At which share of Ge replaced by Si does Ge2AsP (single layer) have a lattice parameter b of 21.511 Å? We accept a deviation of 0.040 Å. The calculations use PET-OMAD-S in UPET 0.3.1. You can run the calculation at 0, 33.3, 66.7, 83.3 and 100 %, but at no other setting.

The first run is at 66.7 %. It gives 21.047 Å. The result is below the target. To find the direction, we run at 33.3 %. This gives 21.240 Å. The last step went the right way, but not far enough. We go further, to 0 %. This gives 21.518 Å. This is within the tolerance, so the search ends.